Which biaxial strain in the (0001) plane brings SiC (wurtzite) to the wanted density

The question was at which biaxial strain in the (0001) plane the density of SiC (wurtzite) reaches 3.096 g/cm³, within 0.010 g/cm³. I answered it with PET-OMAD-S calculations in UPET. The setup allows runs at -2, -1, 0, +1 and +2 %, but not at any other setting.

First I tried 0 % and got 3.215 g/cm³.
With the current value too high, and given that stretching a crystal usually lowers its density, the sensible next step was +1 %. It produced 3.155 g/cm³.
Going by a straight line through the last two points, about +2.0 % should hit the target. The nearest setting, +2 %, gave 3.098 g/cm³.
The target is met at +2 %, with 3.098 g/cm³, and the search took three runs.